## The minimum direct gap of AlGaIn2O6 (P-6m2) as a function of pressure, and where it hits the target

This search concerns AlGaIn2O6 (P-6m2): which pressure gives a minimum direct gap of 3.447 eV, within 0.020 eV? Each run is an HSE06@PBE calculation in GPAW 26.7.0. Before these calculations, the structures were relaxed with PBE. Only the settings 0, 3, 6 and 9 GPa are available, so the search is limited to these values.

The search opens with a run at 9 GPa, which gives 3.879 eV. The value from the first run, made at the extreme setting, is too high. With only one direction left, we take 6 GPa next. The result is 3.745 eV.

A linear estimate based on the last two runs gives -0.7 GPa. Next is 0 GPa, the closest available setting, with a result of 3.456 eV. That is within the tolerance, and the search ends after three runs.

The runs described above are summarized below in the order they were performed.

| pressure (GPa) | minimum direct gap (eV) |
|---|---|
| 9 | 3.879 |
| 6 | 3.745 |
| 0 | 3.456 |